This entry tracks a search over pressure for MnSnO3 (R-3). The target is a volume per atom of 11.557 Å³ within 0.030 Å³, and each run uses PBEsol in Quantum ESPRESSO. Available settings for the runs: 0, 2.5, 5 and 7.5 GPa, and no others.

Starting point 2.5 GPa yields 11.742 Å³.

Result too high at this point. It is known that pressure lowers the volume per atom. Following that, 7.5 GPa was tried and gave 11.403 Å³.

From the last two runs, a linear estimate gives roughly 5.2 GPa. The closest setting that can be run is 5 GPa, and it yields 11.572 Å³.

This meets the tolerance. Search finished.

Runs so far, in chronological order:

| pressure (GPa) | volume per atom (Å³) |
|---|---|
| 2.5 | 11.742 |
| 7.5 | 11.403 |
| 5 | 11.572 |